Finding the pressure that gives TiNbV2O8 (Pmmm) a target volume per atom

At which pressure does the volume per atom of TiNbV2O8 (Pmmm) reach 9.693 Å³, within 0.040 Å³? We answer this with PBEsol calculations in Quantum ESPRESSO. Only 0, 5, 10 and 20 GPa can be chosen as settings for a run.

We begin with 0 GPa, which gives 10.428 Å³.

At this point the value is too high. Recall that pressure lowers the volume per atom. Following this, we move to 5 GPa, which gives 10.218 Å³.

A linear estimate from the last two runs puts the target near 17.5 GPa. We run at 20 GPa, the closest available setting, and get 9.701 Å³.

That is close enough. The setting we were looking for is 20 GPa, with 9.701 Å³, found in three runs.

For reference, all of these runs are collected here in the order they were carried out.

```
pressure (GPa)  volume per atom (Å³)
0                             10.428
5                             10.218
20                             9.701
```